This search aimed to find the pressure that brings the mean nearest-neighbour distance of Na2PdC2 (P-3m1) to 1.933 Å, within 0.005 Å. All runs used SevenNet-0 in SevenNet. The possible settings were 0, 2.5, 5 and 10 GPa, and runs were restricted to these.

Starting at 0 GPa, we obtained 1.969 Å. Because pressure usually brings the atoms closer together and the last result was too high, the next setting followed directly: 5 GPa. Its run gave 1.905 Å. A straight line through the last two runs reached the target at about 2.8 GPa. The nearest available setting was 2.5 GPa, which gave 1.930 Å. The value was within the tolerance, so we stopped after three runs.